Which of the 13 crystals of space group I4_1/amd has a refractive index of 2.048, within 0.020? To answer this, candidates were calculated one after another with PBEsol in VASP 6.6.1.

The table below gives the minimum direct gap of every candidate as known from previous calculations.

| candidate | minimum direct gap (eV) |
|---|---|
| LuTaO4 | 4.232 |
| ScNO4 | 3.359 |
| YAsO4 | 3.793 |
| GeO2 | 2.905 |
| LiYO2 | 4.355 |
| ZrCO4 | 4.468 |
| ScAgO2 | 1.947 |
| TaBO4 | 3.592 |
| HfSnO4 | 2.488 |
| CrCdO4 | 2.080 |
| NaAlS2 | 2.460 |
| YTaO4 | 4.364 |
| LiInS2 | 1.545 |

Earlier data for crystals of space group I4_1/amd suggest that the minimum direct gap and the refractive index vary in opposite directions: where the minimum direct gap is larger, the refractive index is mostly lower. The choice of candidates followed this pattern.

CrCdO4 was calculated first, with a refractive index of 2.155.

To lower the value, a candidate with a larger minimum direct gap was selected. HfSnO4, with 2.488 eV, gave 2.222.

The calculation for HfSnO4 moved the result in the wrong direction, showing that other factors besides the minimum direct gap play a part. The search went on. To lower the value, a candidate with a larger minimum direct gap was selected. ScNO4, with 3.359 eV, gave 2.052.

As the value lies within the tolerance, this is the crystal sought, found after three runs.